The task: find which of 10 crystals of space group I4/mmm reaches a density of states near the Fermi level of 1.02 states/eV per atom, within 0.03 states/eV per atom, calculating one candidate at a time with r2SCAN+SOC in the unnamed plane-wave code. Earlier calculations give the mean nearest-neighbour distance of each candidate:

```
candidate     mean nearest-neighbour distance (Å)
VRh8                                         2.63
Nb2V                                         2.74
Ga2BC2                                       1.68
ZrNb3N4                                      2.22
Y2InPb5                                      3.38
Tl2BC2                                       1.87
Sr2Ti2Sb2OF2                                 2.42
Th2SbN2                                      2.60
Pt3Re                                        2.74
W3As4                                        2.62
```

Earlier results for crystals of space group I4/mmm show that those with a larger mean nearest-neighbour distance mostly have a higher density of states near the Fermi level. This guides the choice. The first result, for Ga2BC2, is 0.14 states/eV per atom. Too low. Moving to a larger mean nearest-neighbour distance, the next candidate is VRh8 (2.63 Å), which yields 1.03 states/eV per atom. This is the crystal that was looked for, and the search ends.